A crystal with a chosen electron affinity among films that contain oxygen

You wanted to know which of the 11 films that contain oxygen has an electron affinity of 5.3 eV, within 0.1 eV. Since the electron affinity has to be calculated for one candidate at a time, I ran them one after another with PBE in GPAW. The crystal structures themselves had been relaxed beforehand with LDA.

Earlier calculations give the band gap for every candidate, and I have collected these in the following table.

```
candidate        crystal structure                    film  band gap (eV)
CdO(110)               zinc blende                  14.2 Å           0.30
TiO2(001)                 P4_2/mnm                   5.8 Å           2.68
SiO2(110)                   rutile                  14.7 Å           3.97
Ta2O5(001)                    C2/m                  13.8 Å           2.19
GaPO4(110)                  C222_1                   4.8 Å           4.60
Bi2TeO2(100)                I4/mmm                   7.9 Å           0.60
ZrHfO4(010)                     Pc                  15.0 Å           3.54
InCuO2(11-20)             P6_3/mmc                   6.6 Å           0.35
NaLiNb2O6(0001)                  –  9 Å, Na at the surface           4.07
CO2(100)                  P4_12_12                   9.9 Å           4.33
KLiNb2O6(0001)                   –   9 Å, K at the surface           2.80
```

The choice was guided by earlier results for films that contain oxygen, where those with a larger band gap mostly have a smaller electron affinity.

To begin with I took ZrHfO4(010), which gave 3.6 eV. That is too low, so next I took a crystal with a smaller band gap: Ta2O5(001), whose band gap is 2.19 eV. It gave 4.2 eV. Being too low, the result pointed to a crystal with a smaller band gap. That was Bi2TeO2(100), at 0.60 eV, with a result of 3.5 eV. Bi2TeO2(100) did not behave as the rule of thumb suggested and moved the result away from the target. Evidently the band gap is not the whole story, and I kept going. Since the result was below the target, I moved to CdO(110), with a smaller band gap of 0.30 eV, and got 5.4 eV. This is therefore the crystal the search was meant to find, reached after four runs.